**Search over biaxial strain in the (010) plane for a chosen volume per atom of PtSeS (C2/m)**

The question here is which biaxial strain in the (010) plane brings the volume per atom of PtSeS (C2/m) to 19.22 Å³, within 0.07 Å³. I ran PBE+D3(BJ) in VASP to find it. The available runs cover 0, +1.5, +3 and +4.5 % and nothing in between.

The first run, at 0 %, gives 18.80 Å³. With the value too low, I used what is known from physics: stretching a crystal usually gives it more volume. That pointed me to +1.5 %, and the run gave 19.24 Å³. That is within the tolerance, so I ended the search here after two runs.